# Identifying a crystal with a specified shear modulus among crystals of space group Amm2 that contain boron

Among 17 crystals of space group Amm2 that contain boron, one with a shear modulus of 165.48 GPa within 6.00 GPa is sought. Each candidate is calculated separately using PET-OMat-S in UPET. Values of the formation energy from earlier calculations are available for the candidates and are summarised below.

```
candidate     formation energy (eV/atom)
Co4Ni3PtB4                       -0.2110
Fe4NiPdPt2B4                     -0.1231
FeCo3Ni4B4                       -0.2623
CoCuBC                            0.3654
GaB3Sb4                           0.3945
Mn3FeCo4B4                       -0.3100
FeCoB                            -0.2846
MnWB2                            -0.4202
VWB2                             -0.6493
B4PN3                            -0.5844
Ni2BC                             0.1780
FePdB2                           -0.0819
VMnAl2B2                         -0.4434
Al3BSbAs2P                       -0.2383
VCr3B3C                          -0.4402
Th2FeReB8                        -0.5318
FeCuBC                            0.3616
```

The choice was guided by earlier results for crystals of space group Amm2 that contain boron, in which a higher formation energy mostly comes with a lower shear modulus.

For the first candidate, Fe4NiPdPt2B4, the result is 57.07 GPa.

The value is under the target. Next is B4PN3, whose formation energy is lower, at -0.5844 eV/atom. The result is 225.04 GPa.

A straight line through the last two results puts the target at a formation energy of about -0.4208 eV/atom. Of the crystals left, MnWB2 comes nearest, at -0.4202 eV/atom, and gives 163.16 GPa.

This crystal is therefore the one that was looked for.